The goal is a band gap of 6.4 eV, within 0.2 eV. There are 14 crystals that contain selenium to choose from, and each is calculated with mBJ in VASP only when needed. Structures were not relaxed with the method used here but earlier, with PBEsol. For every candidate, the mean atomic mass is already available:

| candidate | structure | mean atomic mass (u) |
|---|---|---|
| CdSnSe2 | R-3m | 97 |
| Ba2TeSe | P4/mmm | 120 |
| ZnCdSe2 | P3m1 | 84 |
| TeSe2 | C2 | 95 |
| K2Se | antifluorite | 52 |
| Zn2TeSe | R3m | 84 |
| Cd3Hg2Se5 | I-4m2 | 113 |
| Cs4H4SeS3O16 | P1 | 35 |
| Mg2ZnCdSe4 | P4mm | 68 |
| NaBiTeSe | P3m1 | 110 |
| Pb6Te2Se3S | Pm | 147 |
| MgZnSe2 | P3m1 | 62 |
| Rb2PtSe2 | Immm | 105 |
| Zn4TeSe2S | Pmm2 | 72 |

Earlier results for crystals that contain selenium show that those with a higher mean atomic mass mostly have a smaller band gap, and this guides the choice.

The search begins with Ba2TeSe, whose band gap is 2.4 eV.

Too low. A lower mean atomic mass is needed, so K2Se (52 u) is next, giving 4.5 eV.

With the value below the target, Cs4H4SeS3O16 is chosen for its lower mean atomic mass of 35 u. It yields 6.4 eV.

This crystal matches the target of 6.4 eV within the tolerance, so it is the one we were looking for.